### Adjustment of biaxial strain in the (001) plane to reach a chosen in-plane stress for TiTaVC3 (I4mm)

Calculations with PBEsol in GPAW serve to establish the biaxial strain in the (001) plane at which TiTaVC3 (I4mm) attains an in-plane stress of -12.730 GPa, within 1.000 GPa. The available runs are restricted to the settings -1.6, -0.8, +0.8 and +1.6 %.

The initial run is made at +1.6 % and gives 10.928 GPa. It is known that more stretching needs more tensile stress. With the present value too high, the appropriate next setting is -0.8 %, and it gives -6.341 GPa. The last two results, joined by a straight line, reach the target at roughly -1.69 %. At -1.6 %, the nearest available setting, the result is -13.323 GPa. The value is within the tolerance of the target, so the search stops here, after three runs in total.